We want the shortest interatomic distance of B (bcc) to come to 1.981 Å, give or take 0.002 Å, by changing the pressure. Each run is a calculation with PBEsol in the unnamed plane-wave code. Only the following settings are available for runs: -2, -1, 0, 0.3, 0.7, 1.5, 3, 5, 7.5 and 10 GPa.

We begin at 0 GPa and obtain 1.990 Å. Because pressure usually brings the atoms closer together, a result that is too high points toward 1.5 GPa. Running at 1.5 GPa, we obtain 1.986 Å.

If the value changes linearly, the target lies at about 3.37 GPa. So we take 3 GPa, the nearest setting, and find 1.981 Å. This result is close enough to the target of 1.981 Å, and we stop here after three runs.